For AlPt (P2_13), we look for the pressure that brings the shear modulus to 78.53 GPa, within 0.60 GPa. Each run uses PET-OMAD-S in UPET 0.3.1. The settings we can actually compute are 0, 2.5, 5 and 7.5 GPa, and that is the full list.

We begin with 0 GPa, which gives 71.12 GPa.

Starting at an end of the range, we get a value that is too low. That leaves one direction to search in. 5 GPa comes next and gives 78.78 GPa.

That is within the tolerance, so we stop here after two runs.

Reading between the runs, we'd reach exactly 78.53 GPa at about 4.84 GPa.